For TaMoN (P4/nmm), the biaxial strain in the (110) plane is sought at which the density equals 13.390 g/cm³ to within 0.020 g/cm³. The runs are done with PBEsol in VASP 6.6.1. The available settings are limited to -2.25, -1.5, -0.75 and 0 %.

Starting at 0 % gives a value of 13.237 g/cm³.

So far the value was too low. The next setting, −0.75 %, lies on the side indicated by the fact that stretching a crystal usually lowers its density. Its result was 13.384 g/cm³. The value is close enough to the target, so no further run is needed. The search took two runs.